InP (zinc blende): setting the longitudinal speed of sound by share of P replaced by Sb

We look for the share of P replaced by Sb that brings the longitudinal speed of sound of InP (zinc blende) to 4.4 km/s (tolerance 0.1 km/s), calculating with PBEsol in VASP. Settings available for runs: 0, 25, 50, 75 and 100 %. Intermediate values are not covered.

We start at 75 % and obtain 3.7 km/s. Too low, but one run alone gives no direction. A second run at 50 % gives 4.0 km/s. A linear estimate from the last two points puts the target near 17 %. We run at 25 %, the closest setting, and get 4.3 km/s. That is close enough to the target of 4.4 km/s, and no further runs are needed.